We want to know at what thickness of a film with (110) faces the ionisation energy of Li2S (antifluorite) comes to 5.695 eV, give or take 0.002 eV. To find out, we run r2SCAN in VASP. The settings we are able to run are 4, 10.1, 16.1 and 22.1 Å, and no others.

The first run, at 10.1 Å, gives 5.684 eV. Too low so far. To see which way the value moves, we try 4 Å and get 5.474 eV.

We moved away from the target, so the next run is at 16.1 Å, on the other side. It gives 5.688 eV. Since the last step went the right way without reaching the target, we try 22.1 Å, further on, which gives 5.694 eV. That is close enough to 5.695 eV, and the search ends after four runs.